Locating a required surface energy among films that contain indium

Among 10 films that contain indium, a crystal with a surface energy of 0.496 J/m², within 0.060 J/m², is sought. Candidates are calculated one after another with PBE, using Quantum ESPRESSO 7.5. The following table gives, for each candidate, the mean nearest-neighbour distance taken from earlier calculations.

```
candidate         crystal structure    film  mean nearest-neighbour distance (Å)
YSc2InN4(100)                 I-4m2   9.4 Å                                 2.23
In4AuIr(11-20)                 R-3m   4.6 Å                                 2.73
In5As3P2(11-20)                 R3m   8.6 Å                                 2.60
Sc2AlInN4(11-20)               P3m1   8.7 Å                                 1.99
LiInO(110)                   P4/mmm  10.7 Å                                 2.11
Al2In3P5(11-20)                 R3m   6.1 Å                                 2.44
InP(001)                  rock salt  13.6 Å                                 2.74
ScInN2(10-10)                  R-3m   4.7 Å                                 2.09
Al2GaInP4(010)                   Cm   6.0 Å                                 2.38
YScInN3(11-20)                 P3m1  10.1 Å                                 2.18
```

Earlier results show a trend for films that contain indium: those with a larger mean nearest-neighbour distance mostly have a lower surface energy. Candidates are chosen with this in mind. For YSc2InN4(100), the first candidate, the result is 0.888 J/m². This is above the target, so a crystal with a larger mean nearest-neighbour distance is taken next. The choice is Al2GaInP4(010), whose mean nearest-neighbour distance is 2.38 Å, and it gives 0.804 J/m². The result lies above the target. Moving to a larger mean nearest-neighbour distance, the next candidate is Al2In3P5(11-20) (2.44 Å), which gives 0.697 J/m². On a linear estimate from the last two results, the target corresponds to a mean nearest-neighbour distance of about 2.55 Å. The nearest remaining candidate is In5As3P2(11-20), with 2.60 Å. It gives 0.474 J/m². With this result inside the tolerance, the search identifies this crystal as the one sought.